At which pressure does the minimum direct gap of ScGaIn2N4 (P3m1) reach 0.850 eV, within 0.010 eV? Calculations with PBEsol in ABINIT 10.8.3 answer this. A relaxation with PBE preceded these calculations and fixed the structures. Calculations are available only at the following settings: 0, 2.5, 5, 7.5 and 10 GPa.

At 5 GPa, the result is 0.930 eV. This is too high, and one run does not show which way to go. A second run at 10 GPa gives 1.030 eV. From the last two runs, a linear estimate gives about 1.0 GPa. The closest available setting, 0 GPa, yields 0.812 eV. The linear estimate from the last two runs is about 1.7 GPa. We take 2.5 GPa, the nearest setting available, and obtain 0.874 eV. No setting meets the tolerance. The target of 0.850 eV lies between the results for the neighbouring settings 0 GPa and 2.5 GPa, but neither is close enough. The nearer one is 2.5 GPa, with 0.874 eV. A straight line between the two results reaches the target at about 1.5 GPa.

All runs from this section are collected in the following table in the order they were carried out.

| pressure (GPa) | minimum direct gap (eV) |
|---|---|
| 5 | 0.930 |
| 10 | 1.030 |
| 0 | 0.812 |
| 2.5 | 0.874 |